We looked for the thickness of a film with (101) faces that brings the mean nearest-neighbour distance of Zr2Fe (I4/mcm) to 2.5467 Å (tolerance 0.0060 Å), calculating with PBEsol in GPAW 26.7.0. The settings open to us are limited to 4.2, 6.3, 8.3 and 10.4 Å.

The run at 8.3 Å comes out at 2.5204 Å. That is too low, and one run does not show which way to go, so we tried 10.4 Å next, which gives 2.5447 Å. This is close enough to 2.5467 Å, and the search ends after two runs.